Finding the strain along [100] under uniaxial stress that gives MgSiN2 (Pna2_1) a set minimum direct gap

The strain along [100] under uniaxial stress is sought at which the minimum direct gap of MgSiN2 (Pna2_1) comes to 4.49 eV (tolerance 0.01 eV). Method: PBE in VASP. The search is restricted to the settings -2, -1, 0, +1 and +2 %.

Start at 0 %, which gives 4.40 eV. Too low, so a probe at +1 % follows and gives 4.35 eV.

A linear estimate puts the target at about −1.8 %, so −2 % is next and gives 4.49 eV. This is within the tolerance of the target, so the search ends.